The task was to find, by calculation with r2SCAN in VASP, the biaxial strain in the (0001) plane at which SiO2 (P3_221) has a minimum direct gap of 6.97 eV within 0.01 eV. Keep in mind that we can run it at -2.4, -1.2, 0, +1.2 and +2.4 %, and at no other setting.

The first run, at +2.4 %, gave 6.75 eV. Next comes +1.2 %, with a result of 6.81 eV. The reason for this choice is that the first run, at an end of the available settings, gave a value that was too low, which leaves only one side open. A linear estimate from the last two runs gives about -2.0 %. The next run was therefore at -2.4 %, the nearest available setting, with a result of 6.99 eV. Between -2.4 % and +1.2 % the result passes the target, so 0 % was next. It came out at 6.88 eV. The target is between what -2.4 % and 0 % gave, so I chose -1.2 % in between. That gave 6.93 eV. The two neighbouring settings -2.4 % and -1.2 % give results on either side of 6.97 eV, and neither is within the tolerance. The better of them is -2.4 %, with 6.99 eV. A straight line between the two results meets the target at about -2.0 %, which falls between the available settings.

The table below lists every run from the steps above, in the order they were done.

```json
[
  {"strain (%)": 2.4, "minimum direct gap (eV)": 6.75},
  {"strain (%)": 1.2, "minimum direct gap (eV)": 6.81},
  {"strain (%)": -2.4, "minimum direct gap (eV)": 6.99},
  {"strain (%)": 0, "minimum direct gap (eV)": 6.88},
  {"strain (%)": -1.2, "minimum direct gap (eV)": 6.93}
]
```